The aim here is to find the biaxial strain in the (11-20) plane at which ZnO (wurtzite) has a strain normal to the plane of 1.797 %, to within 0.300 %. The runs were done with PET-OMAD-S in UPET. Bear in mind that we can only look at -3, -1.5, +1.5 and +3 %, since those are the settings for which runs can be done here.

The search begins at -3 %, which gives 3.683 %. The value so far is too high. Since a crystal that is stretched in a plane usually gets thinner across it, the next setting to try is -1.5 %, which gives 1.832 %. That meets the target within the tolerance, which ends the search after two runs.